Using VASP 6.6.1 with PBEsol, we vary the biaxial strain in the (100) plane for GaAlP2 (P-4m2) until its minimum direct gap comes to 1.048 eV, within 0.020 eV. The available runs cover -2.4, -1.6, -0.8 and 0 % and no other settings.

Starting from 0 %, the calculation returns 1.537 eV. Run one was made at the edge of the available settings. Its value was too high, which leaves settings on one side only. Setting -1.6 % comes next and gives 1.253 eV. A linear estimate from the last two runs puts the target near -2.75 %. We run at -2.4 %, the closest available setting, and obtain 1.062 eV. With this, the target is met and the search is complete.

The table below lists all runs described above, in the order in which they were made.

| strain (%) | minimum direct gap (eV) |
|---|---|
| 0 | 1.537 |
| -1.6 | 1.253 |
| -2.4 | 1.062 |